To find the biaxial strain in the (001) plane at which the phonon-limited hole mobility at 300 K normal to the strained plane of Zn2SeS (P-4m2) comes to 70.58 cm²/(V s) (within 1.00 cm²/(V s)), I ran PBEsol calculations in Quantum ESPRESSO 7.5. Mobilities combine HSE06 bands (VASP) with GGA electron–phonon couplings (Quantum ESPRESSO). The available runs are at -3, -2, -1 and 0 %, and computing at any other setting was not possible.

I began at 0 % and got 56.09 cm²/(V s).

With the first run at the end of the range already too low, the search could only move one way. Running −1 % gave 63.54 cm²/(V s).

From a linear estimate through the last two runs, the target should be near −1.9 %. The closest available setting, −2 %, gives 71.20 cm²/(V s).

Close enough: the result is within tolerance, and three runs were needed in total.